The aim is to find, among 8 crystals that contain tellurium, a crystal with a maximum zone-centre phonon frequency without LO shift of 810.9 cm⁻¹, accepted within 10.0 cm⁻¹. Each candidate is calculated separately with PBEsol+D3(BJ), using VASP 6.6.1. For each candidate, the mean nearest-neighbour distance is already known from previous calculations and is listed below.

| candidate | structure | mean nearest-neighbour distance (Å) |
|---|---|---|
| Hg3PbTe4 | P-43m | 2.840 |
| K2Te | antifluorite | 3.433 |
| TeO3 | R-3c | 1.930 |
| Hg2TeSe | R3m | 2.669 |
| In3AgP2Te2 | P-4m2 | 2.599 |
| In3AuP2Te2 | P-4m2 | 2.590 |
| Ca3TeC | Pm-3m | 2.642 |
| MgCdHgTe3 | P3m1 | 2.766 |

Earlier results for crystals that contain tellurium show that those with a larger mean nearest-neighbour distance mostly have a lower maximum zone-centre phonon frequency without LO shift. The next candidate is chosen with this in mind. The search begins with K2Te, which gives 120.7 cm⁻¹. Because the value is too low, the search turns to TeO3, which has a smaller mean nearest-neighbour distance (1.930 Å). The calculation gives 808.1 cm⁻¹. This crystal is the one that was looked for, so the search ends here.